In this part I wanted to find out at which pressure the lattice parameter c of BaO (NiAs type) reaches 6.3254 Å, within 0.0100 Å. To answer this I ran calculations with PBEsol in VASP. Runs were possible only at 0, 4, 8, 12 and 16 GPa, so I had to choose from these values.

The first calculation was at 8 GPa, and the result was 6.3803 Å.
Because pressure usually shortens the lattice parameters, and my value was too high, I tried 16 GPa next and obtained 6.2696 Å.
Using the last two runs for a linear estimate, I expected the target at roughly 12.0 GPa. At 12 GPa, the closest setting I had, the result was 6.3210 Å.
That is close enough to the target of 6.3254 Å, and the search ended after three runs.